Using UPET 0.3.1 with PET-MAD-S 1.6, candidates from 11 crystals of space group P1 are calculated one by one until the Debye temperature matches 519.67 K within 10.00 K.

For each candidate, the mean nearest-neighbour distance was obtained in earlier calculations. The values are collected here.

| candidate | mean nearest-neighbour distance (Å) |
|---|---|
| Nb2AsP | 2.55 |
| Al5InSbAs3P2 | 2.45 |
| CdCu2GeS4 | 2.29 |
| Ga4In4As3P5 | 2.44 |
| Zr3WO8 | 2.07 |
| Be2SiSnSb2As2 | 2.37 |
| Ba2Se3S | 2.64 |
| Al4B2P5N | 1.94 |
| Zn4SiGe3N8 | 1.86 |
| Zn2Ge2SbAsP2 | 2.40 |
| Ta2NbW3C5 | 2.17 |

Among crystals of space group P1, earlier results show that a larger mean nearest-neighbour distance mostly goes with a lower Debye temperature. We use this to choose the next candidate.

1. We start with Ta2NbW3C5. Its Debye temperature comes out as 472.58 K.
2. The result is too low, so the search moves to a smaller mean nearest-neighbour distance. For Zr3WO8, with 2.07 Å, the value is 525.99 K.

Since the result lies within the tolerance, the search is over and this crystal is the one sought.